### On the pressure required for a given band gap of BeCdSi2P4 (I-4)

Calculations with HSE06@PBE, performed in GPAW, are used to determine the pressure at which BeCdSi2P4 (I-4) attains a band gap of 1.99 eV, to within 0.02 eV. Relaxation of the crystal structures was carried out in advance with PBE. The set of settings at which calculations were possible is limited to 0, 4, 8, 12 and 16 GPa.

The first calculation, at 0 GPa, gives 2.07 eV. A value that is too high at an extreme setting leaves only one direction open. Accordingly, 8 GPa was examined next, and it gave 1.91 eV. A linear estimate from the last two runs places the target near 4.0 GPa. The closest setting that can be used is 4 GPa, and there the value is 1.99 eV. This value meets the target of 1.99 eV within the tolerance, so no further runs are required.